A survey of crystals that contain indium in search of a wanted band gap

The question here is which of 14 crystals that contain indium has a band gap of 1.64 eV, within 0.08 eV. The band gap is calculated with r2SCAN in VASP 6.6.1, one candidate at a time. All structures were first relaxed with LDA and then used as they were.

The mean atomic mass of each candidate is already known and is listed below.

```
candidate            mean atomic mass (u)
Al2InBAs4 (Pm)                       59.9
Ga4InN5 (R3m)                        46.4
AlInO3 (R3c)                         38.0
In2Cd3GeO8 (Cm)                      54.8
In5SbAs2P2 (R3m)                     90.8
AlGa2InS6 (R3)                       47.4
GaIn4CuO8 (F-43m)                    51.5
In2AsP (P3m1)                        83.9
Ga3In2AuAs6 (P3m1)                   90.4
In3AsP2 (P3m1)                       80.2
Sc2Al6Ga3InP12 (P1)                  39.5
In3Rh (P4_2/mnm)                    111.8
GaInSbAs (R3m)                       95.3
In2TeS (Ama2)                        97.3
```

For crystals that contain indium, a higher mean atomic mass mostly goes with a smaller band gap, as earlier results show. We use this to choose among the candidates.

Starting with Sc2Al6Ga3InP12, we obtain 1.93 eV. Being above the target, this points to a higher mean atomic mass, so we try AlGa2InS6 at 47.4 u. It yields 1.65 eV. It matches the target of 1.64 eV, and the search stops with this crystal.